A crystal with a mean nearest-neighbour distance of 2.7045 Å, within 0.0200 Å, is sought among 9 crystals that contain chromium. One candidate at a time is calculated with rev-vdW-DF2 in VASP.

The candidates and their known mean atomic masses are listed below.

| candidate | structure | mean atomic mass (u) |
|---|---|---|
| CrHg2O4 | C2/c | 73.9 |
| VCrTe4 | P2/m | 102.2 |
| CrWSn2S8 | Pmm2 | 60.8 |
| Cr2PtTe4Se2 | P3m1 | 107.5 |
| Cr2TeSe | P4mm | 77.6 |
| Cr2SI2O | Pmm2 | 67.6 |
| NbCrSe4 | P2/m | 76.8 |
| Ti2CrSe4S2 | P3m1 | 58.6 |
| MnCrP2S6 | C2 | 36.1 |

The choice of candidates is guided by earlier results for crystals that contain chromium. In these, the mean nearest-neighbour distance is mostly larger when the mean atomic mass is higher. Starting with CrHg2O4, the result is 1.8134 Å. Too low a result calls for a higher mean atomic mass. The candidate VCrTe4, at 102.2 u, gives 2.6910 Å. The result agrees with the target of 2.7045 Å within the tolerance. This crystal is the one looked for.